Calculations with PET-OMat-S in UPET are carried out at several values of the strain along [010] under uniaxial stress until the volume per atom of HfNbGe2O8 (C222) lies within 0.01 Å³ of 12.69 Å³. The available runs are limited to the settings -2.4, -1.2, 0, +1.2 and +2.4 %.

The initial run is made at 0 % and gives 12.73 Å³. It is known that stretching a crystal usually gives it more volume. With the current value too high, the appropriate next setting is therefore -2.4 %, giving 12.60 Å³. Drawing a straight line through the two latest results gives roughly -0.7 %. The run is made at -1.2 %, the nearest available, and returns 12.67 Å³. No available setting meets the target. Settings -1.2 % and 0 % are adjacent and bracket 12.69 Å³, yet both miss it by more than the tolerance. The nearer result, 12.67 Å³, comes from -1.2 %, and a straight line between the two results crosses the target at roughly -0.8 %.

All runs are summarised in the table below, in chronological order.

```
strain (%)  volume per atom (Å³)
0                          12.73
-2.4                       12.60
-1.2                       12.67
```